We search 11 films that contain selenium for an ionisation energy of 4.290 eV, within 0.080 eV. One candidate is calculated at a time, with PBEsol in VASP 6.6.1. Earlier calculations provide the mean nearest-neighbour distance for all candidates, as listed here.

\begin{tabular}{lrrr}
\hline
candidate & crystal structure & film & mean nearest-neighbour distance (Å) \\
\hline
Pb3TeSe2(110) & P2/m & 11.4 Å & 2.9178 \\
Na4SeS(101) & P4/mmm & 15.3 Å & 2.8355 \\
Zn5TeSe2S2(100) & Imm2 & 6.0 Å & 2.3543 \\
Ti3Se2O4(001) & – & 7 Å, Se at the surface & 2.0356 \\
Mg3Se2S(100) & I-4m2 & 6.2 Å & 2.4619 \\
NaLiSb2Se4(010) & Cm & 5.7 Å & 2.6025 \\
ScTlSe2(11-20) & R-3m & 3.9 Å & 2.6976 \\
Cd2SeS(11-20) & P3m1 & 6.3 Å & 2.5082 \\
Sb2Te2Se(010) & C2/m & 8.4 Å & 2.7160 \\
Mg2Zn3Se2S3(11-20) & R3m & 3.9 Å & 2.3175 \\
Mg2ZnHgSe4(010) & Cm & 4.2 Å & 2.4477 \\
\hline
\end{tabular}

Earlier results for films that contain selenium show that those with a larger mean nearest-neighbour distance mostly have a lower ionisation energy. This guides the choice.

1. Candidate 1 is Mg2ZnHgSe4(010), with a result of 6.065 eV.
2. The result is above the target. Next is Na4SeS(101), whose mean nearest-neighbour distance is larger, at 2.8355 Å. It gives 4.011 eV.
3. The last two results give a linear estimate: a mean nearest-neighbour distance of about 2.7828 Å. Of the candidates left, Sb2Te2Se(010) is closest, at 2.7160 Å. It gives 4.719 eV.

No crystal was found. The mean nearest-neighbour distance of the wanted crystal is expected to lie between 2.7160 Å and 2.8355 Å, given the results and the rule that guided the search. None of the remaining candidates falls there. The nearest value came from Na4SeS(101): 4.011 eV. The search used three runs in total.